Target: a static permittivity of 23.60 for Pb3O4 (Pbam), with a tolerance of 0.10. We vary the biaxial strain in the (100) plane and calculate each case with r2SCAN in the unnamed code. The available runs are at -1.5, -0.75, 0, +0.75 and +1.5 % only.

We start at +1.5 % and get 23.94.
The first run used an end of the available range and gave a value above the target. Only settings on one side remain, so 0 % is run next. It gives 22.79.
A linear estimate through the last two runs points to about +1.06 %. We run the nearest setting, +0.75 %, and obtain 23.34.
Between +0.75 % and +1.5 %, which are neighbours, the result passes through 23.60. Still, neither run is within the tolerance. We report +0.75 % as the closest, at 23.34. A straight line between the two points gives about +1.08 % for the target.